In this example, the pressure is sought at which the lattice parameter c of ZnBeGe2N4 (I-4) reaches 8.756 Å, within 0.003 Å. The question is answered by calculations with BEEF-vdW in VASP 6.6.1. For this question, the settings at which runs can be carried out are 0, 1.5, 3 and 4.5 GPa, and no others.

At 3 GPa, the first run gives 8.712 Å.
So far the result is too low. It is known that pressure usually shortens the lattice parameters. Accordingly, 1.5 GPa is tried next, and 8.733 Å is obtained.
By a linear estimate through the last two points, about -0.1 GPa would be needed. The run is therefore made at 0 GPa, the nearest available setting, and gives 8.756 Å.
The target is therefore met within the tolerance, and the search ends here after three runs.